Let me now determine at which pressure the lattice parameter c of ZrTi2Pb3O9 (P4/mmm) equals 11.898 Å to within 0.010 Å. I calculate it with r2SCAN, running VASP. For this question I work with the settings 0, 1.5, 3 and 6 GPa only, because those are the ones at which a run can be done.

I begin at 0 GPa, which gives 11.984 Å. The value so far is too high. Since pressure usually shortens the lattice parameters, I move to 3 GPa, which gives 11.922 Å. Right direction, too small a step. Moving on to 6 GPa, I find 11.864 Å. I cannot reach 11.898 Å with the settings available. The neighbours 3 GPa and 6 GPa bracket it without either being within the tolerance. My best choice is 3 GPa, with 11.922 Å, and a straight line between the two results suggests about 4.2 GPa.